### Finding the strain along [010] under uniaxial stress at which ZrTi6C2N5 (Cm) reaches a target density

This search varies the strain along [010] under uniaxial stress for ZrTi6C2N5 (Cm) until its density comes within 0.006 g/cm³ of 5.700 g/cm³. Each run uses PBEsol in VASP. Runs are possible only at -3, -2, -1 and 0 %.

A run at 0 % opens the search with 5.662 g/cm³. The current result is too low. It is known that stretching a crystal usually lowers its density. This points to -2 %, which gives 5.735 g/cm³. A linear estimate places the target at about -1.0 %. Since -1 % is the nearest available setting, the next run uses it and gives 5.698 g/cm³. This meets the target of 5.700 g/cm³ within the tolerance, and the search stops.